Find which of 10 crystals of space group Imm2 has a volume per atom within 0.60 Å³ of 7.31 Å³. Each candidate is calculated in turn, using LDA in CP2K 2026.2. Known values of mean atomic mass for the candidates:

```
candidate  mean atomic mass (u)
SiGe2Sn3                  88.25
Ge2C                      52.42
ZnCdHgS3                  79.09
Zn2CdS3                   56.56
Si2Sn                     58.29
In3BiAsP                 109.89
B3PN2                     15.24
InB7PN7                   19.97
Zn2CdSe3                  80.01
Zn2CdO3                   48.53
```

For crystals of space group Imm2, earlier results show the volume per atom is mostly larger where the mean atomic mass is higher. That points the way.

We begin with Si2Sn, which gives 23.56 Å³.

Above target, so the next candidate has a lower mean atomic mass. This is B3PN2, at 15.24 u, giving 7.49 Å³.

That is close enough to the target, so this crystal is the answer.